We search among 13 crystals that contain carbon for one whose bulk modulus equals 98.60 GPa to within 6.00 GPa. Each candidate is calculated in turn, using GFN1-xTB in tblite 0.8.0.

The volume per atom of every candidate is already known from earlier calculations, as the following table shows.

| candidate | volume per atom (Å³) |
|---|---|
| TaSi4C5 (R3m) | 11.8 |
| SiC (I2_12_12_1) | 11.6 |
| SiGe2C5 (I-42m) | 10.1 |
| GeSnC14 (P-4m2) | 7.3 |
| Ti3SiC4 (P-43m) | 11.6 |
| Si5Ge2Sn2C (Cm) | 21.2 |
| Si8GeSnC10 (Pm) | 11.6 |
| Ge3C (P-3m1) | 18.5 |
| ZrSi5C6 (P31m) | 12.0 |
| Si5SnC6 (P31m) | 11.6 |
| Ge4PbC3 (P3m1) | 16.9 |
| Si3Ge3SnC (P3m1) | 20.8 |
| TaSi3Ge3C (Cm) | 19.0 |

In earlier results for crystals that contain carbon, a larger volume per atom has mostly been accompanied by a lower bulk modulus. We use this trend to decide which of the candidates to examine.

Taking Si5Ge2Sn2C first, we obtain 88.31 GPa. Since the value lies below the target, we turn to a crystal with a smaller volume per atom, namely Si3Ge3SnC with 20.8 Å³, and obtain 84.62 GPa. The calculation for Si3Ge3SnC goes against the rule of thumb, since the result moved away from the target. Other factors besides the volume per atom matter, but we continue the search. Because the last value is too low, the next candidate should have a smaller volume per atom. TaSi3Ge3C, at 19.0 Å³, is chosen and yields 83.66 GPa. Contrary to the rule of thumb, TaSi3Ge3C takes us further from the target. The volume per atom evidently does not decide everything, and we carry on. Being below the target, the result points toward a smaller volume per atom, so we calculate Ge3C (18.5 Å³) and find 98.71 GPa. This is within the tolerance around the target of 98.60 GPa, so the crystal sought has been found.